The question is at which share of Se replaced by Te the lattice parameter b of In2Cu2Se3S (C2) comes to 5.9186 Å, within 0.0200 Å. It is settled by PBE calculations run in VASP. Possible settings: 0, 33.3, 66.7 and 100 % only.

Starting at 100 %: 6.1092 Å.

33.3 % comes next, because the first run, made at an extreme setting, gave too high a value and left settings on one side only. Result: 5.9130 Å.

Close enough to 5.9186 Å, and the search stops here.

Interpolated between runs, the point of exactly 5.9186 Å lies near 35.2 %.